For Te (P3_121), the biaxial strain in the plane normal to [001] is varied until the pressure reaches -0.16 GPa within 0.03 GPa. All runs use PBE in the unnamed plane-wave code. Calculations can be performed at -2.56, +0.17, +0.61, +1.64, +3.38, +3.71 and +3.84 % only.

The search starts at +1.64 %, where the result is -0.22 GPa. The result is too low, and because stretching a crystal lowers the pressure in it, the search moves to +0.17 %. This run gives -0.02 GPa. Between +0.17 % and +1.64 % the result crosses the target, so +0.61 % is tried next and gives -0.09 GPa. Between +0.61 % and +1.64 % the result passes the target of -0.16 GPa, but both values stay outside the tolerance and no further setting is available. The best result is -0.22 GPa, at +1.64 %. A straight line through the two results reaches the target at about +1.16 %.